Calculations with PET-MAD-S 1.6+D3(BJ) in UPET 0.3.1, carried out for one candidate at a time, are used to find which of 12 crystals of space group Pm has a volume per atom of 33.086 Å³ within 0.800 Å³. For each candidate, the mean atomic mass is available in advance:

\begin{tabular}{lr}
\hline
candidate & mean atomic mass (u) \\
\hline
Mg3ZnSeS3 & 39.18 \\
Bi3SbTe5Se & 146.57 \\
Zn8SeS7 & 51.65 \\
GaIn3As3P & 83.74 \\
SiGe4SnN8 & 39.24 \\
Bi4Se3SI4 & 134.37 \\
Ga6SbAsP4 & 61.58 \\
Al2In2SbAs2P & 73.27 \\
Si4GeSnN8 & 29.70 \\
Hf2Se3S & 104.33 \\
In2SeS & 85.17 \\
AlInB6P4N4 & 24.16 \\
\hline
\end{tabular}

The choice of candidates rests on a trend seen in earlier results for crystals of space group Pm, where a higher mean atomic mass mostly comes with a larger volume per atom.

The search begins with Ga6SbAsP4, whose volume per atom comes out as 21.590 Å³.

This is too low, so a crystal with a higher mean atomic mass is taken next: Bi4Se3SI4, whose mean atomic mass is 134.37 u. It gives 32.552 Å³.

With its result inside the tolerance, this crystal is the one sought, and no further candidates are examined.